### How the biaxial strain in the (0001) plane sets the volume per atom of MnTe (NiAs type)

The question is simple: for which biaxial strain in the (0001) plane does the volume per atom of MnTe (NiAs type) come to 21.708 Å³, within a margin of 0.040 Å³? Calculations with AM05 in VASP 6.6.1 supply the answer. Any answer has to come from a short list, since runs are available at -1, 0, +1 and +2 % and nowhere in between.

At 0 %, the starting point, the result is 21.430 Å³.

So far the value is too low. Since stretching a crystal usually gives it more volume, the next setting to try is +1 %, which gives 21.685 Å³. Close enough to the target of 21.708 Å³, that result ends the search.